The question was which biaxial strain in the (001) plane gave Si7Sn9 (Cmm2) an in-plane stress of -1.178 GPa, within 0.100 GPa. It was answered with calculations using MACE-MPA-0 in MACE 0.3.16. Runs were possible only at the following settings: -1.6, -0.8, +0.8 and +1.6 %.

The search began at -0.8 %, which gave -0.553 GPa.

Because more stretching needs more tensile stress, a result that was too high indicated which side to search next. The workflow ran -1.6 % and obtained -1.119 GPa.

This was within the tolerance of the target, and the search ended after two runs.